Using PET-MAD-S 1.6 in UPET, we calculate the minimum optical phonon frequency of 8 crystals of space group R-3c one by one until one reaches 61 cm⁻¹, within 3 cm⁻¹.

The following table collects the bulk modulus of the candidates from earlier calculations.

| candidate | bulk modulus (GPa) |
|---|---|
| Ga2O3 | 222 |
| ScBSe3 | 63 |
| ScBS3 | 77 |
| MgSiO3 | 112 |
| In2O3 | 172 |
| Al2O3 | 239 |
| VAl5 | 106 |
| Al2S3 | 108 |

To choose among the candidates, we use what earlier results for crystals of space group R-3c show: a higher bulk modulus mostly comes with a higher minimum optical phonon frequency. First calculated is In2O3, and the result is 131 cm⁻¹. Since the result lies above the target, we turn to a crystal with a lower bulk modulus. This is Al2S3, at 108 GPa, and it gives 171 cm⁻¹. This is a step in the wrong direction. For Al2S3 the bulk modulus did not predict the result well, which shows that other factors matter too. The search goes on. Since the result lies above the target, we turn to a crystal with a lower bulk modulus. This is ScBSe3, at 63 GPa, and it gives 61 cm⁻¹. That is within the tolerance of the target, and this crystal is the one we wanted.